## Search over strain along [0001] under uniaxial stress for a target mean nearest-neighbour distance in Al3Sb2As (P3m1)

For Al3Sb2As (P3m1), we look for the strain along [0001] under uniaxial stress that gives a mean nearest-neighbour distance of 2.5490 Å within 0.0010 Å, using PBEsol calculations in Quantum ESPRESSO. The setup permits runs at -3, -1.5, 0, +1.5 and +3 %. No intermediate or further settings enter the calculation.

The first run, at 0 %, gives 2.5606 Å. So far the value is too high. We know that stretching a crystal usually moves its atoms apart. The next run therefore uses -1.5 % and returns 2.5530 Å.

The last step goes the right way but not far enough, so we continue to -3 %. It gives 2.5461 Å. The target of 2.5490 Å lies between the results for the neighbouring settings -3 % and -1.5 %, but neither result falls within the tolerance. The closest is -3 % with 2.5461 Å. A straight line between the two results reaches the target at about -2.4 %.